## Screening crystals that contain iodine for a target band gap

The task was to identify which of 13 crystals that contain iodine has a band gap of 1.649 eV within 0.100 eV. The band gap was computed successively for individual candidates with LDA in the unnamed code. The formation energy of each candidate, known from earlier calculations, is listed in the following table.

| candidate | structure | formation energy (eV/atom) |
|---|---|---|
| La2I3Br3 | Amm2 | −2.136 |
| La2I3F3 | Amm2 | −2.964 |
| La2I3Cl3 | Amm2 | −2.263 |
| Cs2TiIBrCl4 | I4mm | −1.947 |
| Cs2Pb2IBr2Cl3 | Pmm2 | −1.534 |
| ZrPI | P3m1 | −1.004 |
| Zr2HfWI12 | R-3m | −0.755 |
| Hg2AsI | R3m | −0.168 |
| Cs2TiI2BrCl3 | Cm | −1.838 |
| Ba2I2O | Ibam | −2.569 |
| Cs2Nb2I3Br3 | Amm2 | −1.304 |
| Ba4I5Cl3 | Pm | −2.429 |
| Al2IN | P-6m2 | −0.465 |

Earlier results for crystals that contain iodine show that those with a higher formation energy mostly have a smaller band gap. This trend was used to guide the choice among the candidates.

1. The first candidate, Cs2TiI2BrCl3, gives a band gap of 0.560 eV.
2. As the result falls short of the target, we turned to a crystal with a lower formation energy, namely Ba2I2O (−2.569 eV/atom), which yields 2.617 eV.
3. Linear estimation from the two most recent results points to a formation energy of about −2.225 eV/atom. Among the remaining crystals, La2I3Cl3, with −2.263 eV/atom, is closest and gave 1.727 eV.

This agrees with the target of 1.649 eV within the tolerance, so this crystal is the one sought, identified after three runs.